The question considered here is which of 11 films with (10-10) faces reaches a net spin moment per atom of 1.439 μB to within 0.060 μB. Calculations in FLEUR MaX-R8.1 with PBE address it, candidate by candidate.

Previous calculations have established the density of states near the Fermi level of each candidate. The table below presents these values.

```
candidate,crystal structure,film,DOS within 0.2 eV of the Fermi level (states/eV per atom)
Ni3Au(10-10),–,"9 Å, Au at the surface",1.59
Cr3Sb2As(10-10),–,"10 Å, As at the surface",0.55
Ni(10-10),–,"9 Å, Ni at the surface",1.86
Nb2MoN3(10-10),–,"8 Å, Mo at the surface",0.51
Mn3Bi2P(10-10),–,"11 Å, P at the surface",0.50
AlCo(10-10),R-3m,6.3 Å,0.98
CoRu(10-10),P-3m1,9.2 Å,1.19
CrSb(10-10),–,"10 Å, Sb at the surface",0.46
MnBi(10-10),–,"11 Å, Bi at the surface",0.51
Mn3Zn3Te4Se2(10-10),–,"11 Å, Se at the surface",0.31
Mn3Bi2As(10-10),–,"11 Å, As at the surface",0.47
```

For films with (10-10) faces, previous results suggest that the density of states near the Fermi level and the net spin moment per atom tend to move in opposite directions: those with a higher density of states near the Fermi level mostly have a smaller net spin moment per atom. This serves as a guide in the present search. The search begins with MnBi(10-10), for which the calculation gives 1.786 μB. This value is too high, so a crystal with a higher density of states near the Fermi level is considered next: AlCo(10-10), whose density of states near the Fermi level is 0.98 states/eV per atom. It gives 0.371 μB. A linear estimate from the last two results puts the target near a density of states near the Fermi level of 0.63 states/eV per atom. The closest remaining candidate is Cr3Sb2As(10-10) (0.55 states/eV per atom), which yields 1.471 μB. This crystal is therefore the one that was sought, and the search ends after three runs.